Search among indium-doped crystals for a specified value of the substitution energy

Among 9 indium-doped crystals, the one with a substitution energy of 2.9 eV, within 0.3 eV, is sought. The substitution energy is calculated for one candidate at a time with PBEsol in Quantum ESPRESSO.

Earlier calculations provide the distance to the site's neighbours of every candidate, as summarised in the table below.

| candidate | crystal structure | defect | mean distance to neighbours (Å) |
|---|---|---|---|
| CdSnSb2 | R3m | In-doped, cell of 28 atoms | 2.803 |
| HfSi2SnO8 | I-4m2 | In-doped, cell of 36 atoms | 1.958 |
| Mg2GeSnO6 | R3 | In-doped, cell of 40 atoms | 2.188 |
| TiMoCN | P3m1 | In-doped, cell of 36 atoms | 2.302 |
| Zn2SiO4 | I-42d | In-doped, cell of 28 atoms | 2.028 |
| BaCd11 | I4_1/amd | In-doped, cell of 24 atoms | 3.201 |
| CdS | wurtzite | In-doped, cell of 36 atoms | 2.538 |
| MgZnO2 | P3m1 | In-doped, cell of 32 atoms | 2.090 |
| ZnCdO2 | P3m1 | In-doped, cell of 32 atoms | 2.057 |

The choice of the next candidate was guided by earlier results for indium-doped crystals, according to which the substitution energy mostly falls as the distance to the site's neighbours rises.

Starting with In-doped BaCd11, a value of 0.2 eV is obtained.

This result is too low, so a crystal with a smaller distance to the site's neighbours is taken next: In-doped CdSnSb2, with a distance to the site's neighbours of 2.803 Å. It gives −0.2 eV.

The result for In-doped CdSnSb2 departs from the target despite the rule of thumb. Since the distance to the site's neighbours is evidently not all that matters, the search is continued with the remaining candidates. Since the value is too low, the search moves to a smaller distance to the site's neighbours. For In-doped TiMoCN, with 2.302 Å, 2.7 eV is obtained.

As this value lies within the tolerance of the target, the search among the crystals was concluded with this candidate.